# Screening crystals that contain aluminium for a target band gap

To find which of 9 crystals that contain aluminium has a band gap of 0.26 eV within 0.05 eV, I calculated the band gap for one candidate at a time with PBEsol+D3(BJ) in Quantum ESPRESSO 7.5. Before these calculations, the structures had been relaxed with a different method, r2SCAN. The table below gives the known mean atomic mass of each candidate.

| candidate | structure | mean atomic mass (u) |
|---|---|---|
| Al2SbAs | P3m1 | 62.7 |
| Al3Ga2Sb4As | Imm2 | 78.2 |
| GaAlAs2 | P-3m1 | 61.6 |
| AlIn3As4 | P-43m | 83.9 |
| Al3SbAs2 | P3m1 | 58.8 |
| AlInAs2 | P-3m1 | 72.9 |
| Al3Ga2AsP4 | Imm2 | 41.9 |
| Al3Ga2Sb4P | R3m | 73.8 |
| AlAs | zinc blende | 51.0 |

A rule of thumb from earlier work on crystals that contain aluminium: where the mean atomic mass is higher, the band gap is mostly smaller. This guides the choice here. I started with Al3Ga2Sb4P, which gives 0.00 eV. To bring the value up, the next candidate needs a lower mean atomic mass. That is Al2SbAs, with 62.7 u, which gives 0.27 eV. So this crystal is the one, found after two runs.